Which of 13 crystals that contain oxygen has a band gap of 6.17 eV, within 0.20 eV? We answer this one candidate at a time. Each calculation uses PBE0@PBE in GPAW. All structures had been relaxed with PBEsol before this step. We already know the mean atomic mass of every candidate. The table lists these values.

| candidate | mean atomic mass (u) |
|---|---|
| ZrHfO4 (P-4m2) | 55.6 |
| MgZnIn4O8 (F-43m) | 48.4 |
| SnO2 (I4_1/amd) | 50.2 |
| Ca2ZrSnO6 (Pm) | 38.6 |
| ZrTeO4 (Cmmm) | 47.1 |
| HfGeO4 (P-42_1m) | 52.5 |
| Zr3N2O3 (Cmcm) | 43.7 |
| ZrHfSiGeO8 (I-4m2) | 41.5 |
| Si3SnO8 (P3) | 27.6 |
| MgSO4 (Cmcm) | 20.1 |
| KClO4 (P4_2/nmc) | 23.1 |
| SrLi2Ta2O7 (I4/mmm) | 47.9 |
| GeO2 (P4_12_12) | 34.9 |

For crystals that contain oxygen, mean atomic masses and band gaps mostly move in opposite directions in earlier results. So a higher mean atomic mass points to a smaller band gap. The choice follows this rule.

The first calculation is for MgZnIn4O8. It yields 3.87 eV.

Too low. The next candidate needs a lower mean atomic mass. We take Ca2ZrSnO6, at 38.6 u. The result is 5.07 eV.

Draw a straight line through the last two points. It meets the target near a mean atomic mass of 29.6 u. Si3SnO8 is closest, at 27.6 u, and yields 6.10 eV.

This crystal meets the target of 6.17 eV. The search stops here.